For 8 crystals that contain hafnium, the formation energy is calculated successively with r2SCAN in VASP until one is found with a value of -2.885 eV/atom, within 0.100 eV/atom.

For each candidate the mean nearest-neighbour distance is known from prior calculations, as set out below.

```
candidate           mean nearest-neighbour distance (Å)
NaHf2BiO6 (P4mm)                                  2.097
Hf2TaNbN4 (P-6m2)                                 2.221
Zr3HfN4 (P-6m2)                                   2.280
HfTiMo2Si4 (Pm)                                   2.507
Hf3SnPb2O9 (P-3m1)                                2.208
HfTi3O8 (C2/m)                                    1.966
SrHf5 (P2/m)                                      3.055
HfWO5 (Pm)                                        1.893
```

Among crystals that contain hafnium, previous calculations indicate that a larger mean nearest-neighbour distance generally accompanies a higher formation energy. The search is directed accordingly.

For HfTi3O8, the first candidate, the formation energy is found to be -3.478 eV/atom.

This result is too low, so a crystal with a larger mean nearest-neighbour distance is taken next: NaHf2BiO6, whose mean nearest-neighbour distance is 2.097 Å. It gives -2.913 eV/atom.

This crystal thus satisfies the condition of the search, which ends here.